We seek the strain along [100] under uniaxial stress at which Ni4CuAuSn2 (Amm2) attains a uniaxial stress of -0.937 GPa, within 0.100 GPa, using SevenNet-l3i5 calculations in SevenNet. Calculations are, however, available only at -1, -0.5, +0.5 and +1 %, so the answer must be drawn from these settings alone.

Starting at +1 %, one obtains 0.976 GPa.

Because more stretching needs more tensile stress, a value that is too high indicates which side of the range to explore. The next run, at -0.5 %, yields -0.485 GPa.

A linear estimate from the last two points places the target near -0.96 %, so the next run is at -1 %, the closest setting available. It gives -0.977 GPa.

With the target met to within the tolerance, nothing further is required.

All the runs discussed in this section are collected below, in order of execution.

```
strain (%)  uniaxial stress (GPa)
1                           0.976
-0.5                       -0.485
-1                         -0.977
```